Take SrCaTi2O6 (I-42m). We change its pressure until the volume per atom is 11.20 Å³, within 0.02 Å³. The calculations are PBEsol, done in VASP. There are runs at 0, 2, 4 and 6 GPa. Those are the only settings we can use.

The search begins at 0 GPa, which gives 11.45 Å³.

The value came out too high. What we know is that pressure lowers the volume per atom. So 2 GPa is the sensible next step. It gives 11.32 Å³.

From a straight line through the last two runs, the target sits at roughly 3.8 GPa. Running at 4 GPa, the closest option, gives 11.21 Å³.

This meets the target 11.20 Å³ within the tolerance. No more runs are needed.